### A search among crystals of space group Cm that contain phosphorus for a chosen Debye temperature

I searched 9 crystals of space group Cm that contain phosphorus for a Debye temperature of 211 K, allowing 6 K. The calculations were made with GFN1-xTB in tblite, one candidate after another. Each candidate's mean atomic mass, known in advance, is given below:

| candidate | mean atomic mass (u) |
|---|---|
| GaInP2 | 61.62 |
| Al6SbAsP4 | 40.21 |
| In6SbAs3P2 | 91.45 |
| AlGa3In2P6 | 54.30 |
| Ga6SbAsP4 | 61.58 |
| In6SbAsP4 | 84.12 |
| Al5InAs2P4 | 43.62 |
| Al5Ga3As4P4 | 47.98 |
| Al5Ga3As7P | 56.22 |

Earlier results for crystals of space group Cm that contain phosphorus show that those with a higher mean atomic mass mostly have a lower Debye temperature. I used this to guide the choice of candidates. I began with Al5InAs2P4, whose Debye temperature came out as 357 K. That is too high, so I took a crystal with a higher mean atomic mass next: In6SbAsP4, with a mean atomic mass of 84.12 u. It gave 215 K. This is the crystal I was looking for, so the search ends here.